Using PBEsol in VASP 6.6.1, we seek the thickness of a film with (001) faces for which the minimum direct gap of Cu2S (P4_32_12) comes to 1.038 eV, allowing a tolerance of 0.030 eV. Because the runs could be performed only at 5.2, 7.8, 10.4 and 13 Å, the search for the wanted value is restricted to these settings.

Starting at 5.2 Å, the calculation returns 1.731 eV. With the first run at a limit of the range and its value too high, the search could move in one direction only. It turned next to 10.4 Å, and the result was 1.125 eV. The last step went the right way but not far enough, so the next run is at 13 Å, further on. It gives 1.036 eV. That is close enough to the target of 1.038 eV, and the search is complete after three runs.